The mean nearest-neighbour distance of CoW5 (Cmmm) depends on the pressure. Using MACE-MPA-0 in MACE 0.3.16, we search for the setting that brings it to 2.651 Å, within 0.001 Å. Runs are available at 0, 2.5, 5 and 7.5 GPa and at no other settings.

We begin at 0 GPa and obtain 2.668 Å.

The value obtained so far is too high. Since pressure usually brings the atoms closer together, the next run uses 2.5 GPa, which gives 2.660 Å.

A linear estimate from the last two runs places the target near 5.3 GPa. We therefore run at 5 GPa, the closest setting available, and obtain 2.651 Å.

Since this is within the tolerance, the search is complete.